## Control of lattice parameter c in MgGe2SnN4 (Cm) by pressure

For MgGe2SnN4 (Cm), we seek the pressure that yields a lattice parameter c of 5.1199 Å to within 0.0090 Å, by means of r2SCAN calculations in VASP. The search is restricted to the discrete settings 0, 5, 10 and 20 GPa.

An initial run at 5 GPa yields 5.0646 Å.

The present value is too low. Because pressure usually shortens the lattice parameters, the appropriate next setting is 0 GPa, and this yields 5.1191 Å. As this matches 5.1199 Å within the tolerance, the procedure is complete after two runs.